## A target band gap among crystals that contain nitrogen

Which of these 14 crystals that contain nitrogen has a band gap of 5.304 eV, give or take 0.200 eV? We go through them one by one, computing the band gap with PBE+D3 in CP2K 2026.2.

The table below gives the mean atomic mass, which we already have for each candidate.

| candidate | mean atomic mass (u) |
|---|---|
| AlN (rock salt) | 20 |
| In2AsN (P3m1) | 80 |
| InB6N7 (Fmm2) | 20 |
| GaAl3N4 (Cm) | 26 |
| ZnGeN2 (R3m) | 42 |
| Si3Ge3N8 (R3) | 30 |
| BN (wurtzite) | 12 |
| CuSeCN (R3m) | 42 |
| Ga2InN3 (Cmc2_1) | 49 |
| GaAlN2 (P4/mmm) | 31 |
| InN (rock salt) | 64 |
| CaMg2N2 (P-3m1) | 23 |
| ZnSnN2 (P3m1) | 53 |
| SrMg2N2 (P-3m1) | 33 |

So, going by earlier results for crystals that contain nitrogen, a higher mean atomic mass mostly means a smaller band gap, and that is how the candidate is chosen.

1. We start with InN, and its band gap comes out as 0.000 eV.
2. The value is too low. The next choice is therefore BN, which has a lower mean atomic mass of 12 u, and its result is 5.231 eV.

With that result, close to 5.304 eV, this crystal is the one the search was looking for.